We run VASP with HSEsol on SiGe (Pmma) and change the thickness of a hydrogen-capped film with (001) faces until the ionisation energy lands on 4.99 eV, within 0.04 eV. Before these calculations, we relax the crystal structures with a different method, PBEsol. Here the calculations cover 5.5, 11.1, 16.6 and 22.2 Å and no other settings.

The first run, at 5.5 Å, gives 5.74 eV. Starting at an end of the range, we get a value that is too high. That leaves one direction to search in. 16.6 Å comes next and gives 5.01 eV. We now hit 4.99 eV within the tolerance, which finishes the search after two runs.